We ask at which pressure the volume per atom of Ge6Te2Se3S (C2/m) reaches 24.03 Å³, within 0.10 Å³, and answer this with calculations using PET-OMat-S in UPET. Runs are available at 0, 1.5, 3 and 4.5 GPa and at no other settings.

The search starts at 1.5 GPa, where the result is 23.17 Å³. The search now has a value that is too low. Because pressure lowers the volume per atom, it turns to 0 GPa, and this run produces 24.05 Å³. With 24.05 Å³ at 0 GPa, the search reaches its target of 24.03 Å³ after two runs.